Share of F replaced by Cl and the density of LuYF6 (Fm-3m)

This section asks one question. What share of F replaced by Cl gives LuYF6 (Fm-3m) a density of 3.5 g/cm³, within 0.1 g/cm³? Runs with PET-MAD-S 1.6 in UPET 0.3.1 settle it. We can compute results at 0, 33.3, 50, 83.3 and 100 %, and at no other setting.

The search begins at 100 %, with a result of 2.8 g/cm³. The search started from an extreme setting. That run gave a value that was too low. All remaining settings therefore lie on one side. The next choice was 83.3 %, which gave 3.0 g/cm³. The value moved the right way but has not reached the target. We continue to 50 %. It yields 3.3 g/cm³. A linear estimate from the last two runs points to about 28 %. We run the closest setting, 33.3 %, and get 3.5 g/cm³. The value falls within the tolerance. The search took four runs in all.